### Searching crystals that contain thallium for a target minimum direct gap

Calculations with mBJ in VASP are run on one candidate at a time to find which of 10 crystals that contain thallium has a minimum direct gap of 1.77 eV, within 0.10 eV. The crystal structures used here had already been relaxed with r2SCAN before these calculations were run.

The known mean atomic masses of the candidates are given in the table that follows.

| candidate | structure | mean atomic mass (u) |
|---|---|---|
| Tl2AgBiCl6 | Fm-3m | 93.83 |
| Tl3SeO4F | I4/mcm | 86.12 |
| Tl2SnI6 | Fm-3m | 143.21 |
| InTlTe2 | I4/mcm | 143.60 |
| TlAgS | Pnma | 114.77 |
| ZnTlF3 | cubic perovskite | 65.35 |
| InTlS2 | I4/mcm | 95.83 |
| Tl2SnPbF6 | P4/mmm | 84.87 |
| Tl2CO3 | C2/m | 78.13 |
| SrTl2PbI6 | C2/m | 146.50 |

The choice of candidates followed a trend seen in earlier results for crystals that contain thallium, where a higher mean atomic mass mostly comes with a smaller minimum direct gap. Calculating Tl2AgBiCl6 first yields a minimum direct gap of 3.48 eV. That result is too high, so the next candidate is a crystal with a higher mean atomic mass: TlAgS, whose mean atomic mass is 114.77 u. It gives 0.95 eV. The result is too low. A crystal with a lower mean atomic mass is chosen next, namely InTlS2, with 95.83 u, and the calculation gives 1.72 eV. With this the search ended, since this crystal meets the target of 1.77 eV, after three runs in total.